Adjusting pressure to reach a set lattice parameter a for Re (hcp)

This report covers a search for the pressure that gives Re (hcp) a lattice parameter a of 2.7414 Å within 0.0010 Å, based on rev-vdW-DF2 calculations in CP2K 2026.2. Only 0, 2.5, 5, 7.5 and 10 GPa are available as settings for the runs.

At 0 GPa, the first calculation yields 2.7647 Å. Status: the value is too high. It is known that pressure usually shortens the lattice parameters. Setting 2.5 GPa lies on the side this indicates, and its result is 2.7587 Å.

A straight line through the two latest points meets the target near 9.7 GPa, so 10 GPa is chosen. Result: 2.7416 Å. The search ends here, since the result is close enough to the target. Total: three runs.

The runs described above are listed below in the order in which they were carried out.

| pressure (GPa) | a (Å) |
|---|---|
| 0 | 2.7647 |
| 2.5 | 2.7587 |
| 10 | 2.7416 |